**Setting the share of La replaced by Lu to hit a target lattice parameter a for LaAlO3 (cubic perovskite)**

The question was which share of La replaced by Lu brings the lattice parameter a of LaAlO3 (cubic perovskite) to 3.72 Å, give or take 0.01 Å. I answered it with HSE06 runs in the unnamed code. The calculations can only be done at 0, 25, 50, 75 and 100 %, so those are the values to pick from.

At 75 %, the result was 3.69 Å.

The value was too low. With one point I didn't know the direction, so I tried 50 %. That gave 3.72 Å.

This lies within the tolerance of the target. The search took two runs.